To find out which biaxial strain in the (0001) plane gives GaN (wurtzite) a band gap of 2.567 eV, within 0.030 eV, we carry out a series of HSE06@PBE calculations in GPAW 26.7.0. These calculations start from structures previously relaxed with PBE. Calculations are available only at the following settings: 0, +1.2, +2.4 and +3.6 %.

The first run, at 0 %, gives 2.919 eV.

Starting at the limit of the range, the first run gave too high a value. The remaining settings all lie on one side of it. Of these, +2.4 % comes next. Its run gives 2.571 eV.

The result lies within the tolerance of the target value, so no further runs are needed.